At which share of Ge replaced by C does the lattice parameter b of Si3Ge4Sn (Cm) come to 3.92 Å within 0.01 Å? This was determined from a series of PBE calculations performed with VASP 6.6.1. Runs are available at 0, 6.25, 12.5 and 25 % and at no other settings.

Starting at 0 %, we obtain 4.04 Å. Since the first run was made at an extreme setting and the value obtained was too high, the remaining settings all lie on one side. Of these, 12.5 % is the next, and it gives 3.92 Å. This lies within the tolerance, and the search ends here.